We search 10 crystals with the fluorite structure for one whose mean nearest-neighbour distance equals 2.108 Å within 0.030 Å. Each candidate requires a calculation with LDA, carried out in GPAW. The following table gives the known mean atomic mass of every candidate.

```
candidate  mean atomic mass (u)
LuH2                      59.00
VH2                       17.65
TaH2                      60.99
NbH2                      31.64
NiGe2                     67.98
VO2                       27.65
RuSi2                     52.41
IrMo2                    128.04
AuSn2                    144.80
HfSe2                    112.14
```

Since earlier results for crystals with the fluorite structure show that a higher mean atomic mass mostly comes with a larger mean nearest-neighbour distance, the candidates are chosen with this in mind.

For AuSn2, taken first, the result is 2.864 Å.

Since the value lies above the target, LuH2 follows, with its lower mean atomic mass of 59.00 u. It yields 2.126 Å.

This agrees with the target of 2.108 Å within the tolerance, which identifies the crystal sought after two runs.